Among 17 films that contain arsenic, the crystal with an ionisation energy of 4.08 eV, within 0.04 eV, was searched for by calculating candidates individually with PBEsol in VASP.

For reference, the previously calculated mean nearest-neighbour distance of each candidate is given in the table.

```
candidate             crystal structure                    film  mean nearest-neighbour distance (Å)
GaAlAs2(11-20)                        –  8 Å, As at the surface                               2.4375
Al2Ga3SbAs3N3(10-10)               P31m                   5.1 Å                               2.0765
Al3In2AsP4(11-20)                   R3m                   4.0 Å                               2.3539
Al5Sb4As(11-20)                     R3m                   4.3 Å                               2.5596
Ga2BiAs(110)                          –  9 Å, As at the surface                               2.5560
Al5As3P2(100)                     I-4m2                   7.9 Å                               2.3828
AlGa2SbAs2(11-20)                  P3m1                   6.2 Å                               2.4880
AlIn5As6(010)                        Cm                  12.7 Å                               2.5610
CaAgAs(11-20)                  P6_3/mmc                   4.4 Å                               2.7073
Ga2In3Sb2As3(11-20)                 R3m                   4.3 Å                               2.5446
AlGa2AsP2(010)                     Imm2                   7.8 Å                               2.3540
AlIn2As2P(010)                     Imm2                   6.2 Å                               2.5179
Al2AsP(010)                      Pmc2_1                   6.8 Å                               2.3783
AlInAsP(010)                         Cc                  12.2 Å                               2.4249
Al4SbAs2P(010)                       Cm                   6.1 Å                               2.4288
In2AsP(11-20)                      P3m1                   6.3 Å                               2.5515
Al6Sb3AsP2(010)                      Cm                  18.6 Å                               2.4524
```

In previous work on films that contain arsenic, crystals with a larger mean nearest-neighbour distance were found for the most part to have a lower ionisation energy. This observation informed the order in which candidates were examined.

The first candidate, Ga2In3Sb2As3(11-20), gave an ionisation energy of 5.02 eV. The result lies above the target. The next candidate, AlIn5As6(010), has a larger mean nearest-neighbour distance (2.5610 Å) and gave 4.95 eV. With the result above the target, the search moved to CaAgAs(11-20), whose mean nearest-neighbour distance is larger at 2.7073 Å, and obtained 4.08 eV. This crystal thus satisfies the target of 4.08 eV and concludes the search.